Setting the maximum zone-centre phonon frequency without LO shift of HfC (rock salt) through the shear strain between [001] and [110]

The shear strain between [001] and [110] is sought at which the maximum zone-centre phonon frequency without LO shift of HfC (rock salt) reaches 417.2 cm⁻¹, within 0.6 cm⁻¹. This is answered by calculations with PET-MAD-S 1.6 in UPET. No settings other than 0, +1.5, +3 and +4.5 % can be used for the runs.

A first run at +4.5 % gives 422.4 cm⁻¹.

Too high a value was returned by the first run. That run had been made at an extreme setting. For this reason the remaining candidates all lie on one side, and +3 % is taken next. The result is 419.9 cm⁻¹.

By a linear estimate, about +1.4 % is needed. This is rounded to +1.5 %. There, 417.4 cm⁻¹ is obtained.

This lies within the tolerance of the target. The search is finished after three runs.